This brief seeks the pressure that brings the lattice parameter a of CuPd (CsCl type) to 2.8952 Å within 0.0030 Å, using PET-OMAD-S in UPET. Calculations are restricted to 0, 4, 8, 12 and 16 GPa, with no values in between.

Starting at 0 GPa gives 2.9613 Å. Because pressure usually shortens the lattice parameters, a value that is too high points towards 8 GPa. That setting yields 2.9196 Å.

By a linear estimate the target lies at about 12.7 GPa. The nearest setting is 12 GPa, and it returns 2.9021 Å. The direction is right, the step too small. A run further on, at 16 GPa, yields 2.8862 Å. No setting meets the target. 12 GPa and 16 GPa are neighbours, and 2.8952 Å lies between their results, but neither is within the tolerance. The closest is 12 GPa, at 2.9021 Å. A straight line between the two reaches 2.8952 Å at about 13.7 GPa.